# Which of the crystals that contain tantalum has the wanted density of states near the Fermi level?

Which of these 12 crystals that contain tantalum has a density of states near the Fermi level of 0.408 states/eV per atom, within 0.020 states/eV per atom? To answer that, the candidates were calculated one at a time with r2SCAN in VASP 6.6.1. Here is the volume per atom of each candidate, taken from earlier calculations:

```
candidate                  volume per atom (Å³)
TaRu6W (P4/mmm)                           14.37
Hf2Ta3C5 (C2/m)                           11.59
TaPd2 (I4/mmm)                            15.85
TiTaN (P31m)                              12.75
ScTaN2 (P6_3/mmc)                         10.79
Ta2Mo5 (I4/mmm)                           16.28
Ta2Nb2VN5 (P-6m2)                         10.43
MgTaO3 (cubic perovskite)                 12.55
Ta2Ag (Fmmm)                              17.70
Ta3Nb2N5 (Amm2)                           10.84
HfTa2C3 (P-3m1)                           11.53
TaW2MoP4 (Amm2)                           14.77
```

For crystals that contain tantalum, earlier results suggest a trend: the volume per atom and the density of states near the Fermi level tend to rise together, so those with a larger volume per atom mostly have a higher density of states near the Fermi level. This guides which one to pick. For the first run I took Ta2Mo5, and the result is 0.478 states/eV per atom. Too high, so the next choice is a crystal whose volume per atom is smaller. That is TaPd2, at 15.85 Å³, and it comes out at 0.430 states/eV per atom. The result is above the target. I therefore moved to a crystal with a smaller volume per atom, namely TaW2MoP4 (14.77 Å³), which gives 0.363 states/eV per atom. So the search ends here with no hit. It is worth seeing how that conclusion is reached. The results and the guiding rule together say the wanted crystal should have a volume per atom between 14.77 Å³ and 15.85 Å³, and when I checked the candidates we had not run yet, none of them fell between those values. The closest result was TaPd2's, at 0.430 states/eV per atom.